This search looked for a crystal among 9 crystals of the NiAs type whose minimum optical phonon frequency was 70.10 cm⁻¹ to within 3.00 cm⁻¹. Each candidate was calculated separately with PBEsol in VASP. Earlier calculations had already given mean nearest-neighbour distance for every candidate. These values are listed below.

| candidate | mean nearest-neighbour distance (Å) |
|---|---|
| NiSb | 2.57 |
| InTe | 3.10 |
| FeP | 2.26 |
| CoSb | 2.55 |
| FeAs | 2.40 |
| AgSn | 2.81 |
| ZnPt | 2.55 |
| FeSb | 2.53 |
| AuHg | 2.78 |

Candidates were picked using a trend seen in earlier results for crystals of the NiAs type, where those with a larger mean nearest-neighbour distance mostly showed a lower minimum optical phonon frequency.

For the first candidate, ZnPt, the calculated minimum optical phonon frequency was 99.15 cm⁻¹. To bring the value down toward the target, AuHg was taken next for its larger mean nearest-neighbour distance of 2.78 Å. The result was 71.28 cm⁻¹. The search ended with AuHg, which gave 71.28 cm⁻¹ and met the target of 70.10 cm⁻¹.